We want to know at which biaxial strain in the (001) plane the minimum direct gap of Al2O3 (C2/m) reaches 3.98 eV, within 0.07 eV. We answer this with PBE calculations in VASP. Runs are available at 0, +1.5, +3 and +4.5 % and at no other settings.

The search opens with a run at 0 %, which gives 4.73 eV. With the first run at a limit of the range and its value too high, the remaining choices all lie on one side. The run at +1.5 % yields 4.46 eV. The linear estimate from the last two runs is about +4.2 %. The nearest setting we can use is +4.5 %, and it gives 3.82 eV. With the target between the values at +1.5 % and +4.5 %, the next setting is +3 %, inside that range, and it yields 4.15 eV. Since +3 % and +4.5 % are neighbours among the available settings and the target of 3.98 eV lies between their results, there is nothing further to try. Neither result is within the tolerance. The nearer one belongs to +4.5 %, at 3.82 eV. Interpolating linearly between them, the target would be met at roughly +3.8 %.